Selecting a crystal with a target electron–phonon coupling constant from crystals that contain nitrogen

We searched 10 crystals that contain nitrogen for a crystal whose electron–phonon coupling constant equals 0.283 to within 0.010, calculating one candidate at a time with r2SCAN in the unnamed plane-wave code.

Earlier calculations had given the Drude plasma energy of every candidate. These values are collected in the following table.

```
candidate         Drude plasma energy (eV)
TiTaVN3 (P-6)                         3.18
TaNbN2 (P-3m1)                        4.52
LuZrN2 (R-3m)                         6.38
TiNbN2 (Pmm2)                         3.85
Nb2MoCN2 (P-6m2)                      2.65
Nb3CN2 (Amm2)                         3.49
ZrTiCN (R3m)                          6.10
TaN (P-62m)                           3.25
TaW2CN2 (Amm2)                        4.31
TaNbN (P4/nmm)                        5.45
```

Earlier results for crystals that contain nitrogen had shown a tendency for those with a higher Drude plasma energy to have a larger electron–phonon coupling constant as well, and the search made use of this.

The first candidate was TiTaVN3, for which the electron–phonon coupling constant came out as 0.323. The result was too high, so a crystal with a lower Drude plasma energy was chosen next: Nb2MoCN2, with a Drude plasma energy of 2.65 eV. It gave 0.276. This crystal was therefore the one sought, and the search ended.